At which pressure does the density of Co4PdPt3 (Pmmm) attain 15.39 g/cm³, within a tolerance of 0.06 g/cm³? This question is addressed by PET-OMat-S calculations in UPET. In the present work, only the settings 0, 4, 8, 12 and 16 GPa were accessible to calculation.

The search starts at 0 GPa and returns 14.36 g/cm³. The current value is too low. As pressure raises the density, the appropriate next setting is 8 GPa, for which the calculation returned 15.40 g/cm³. This falls within the tolerance, and the search is accordingly concluded. An interpolation between the calculated points places exactly 15.39 g/cm³ at about 7.92 GPa.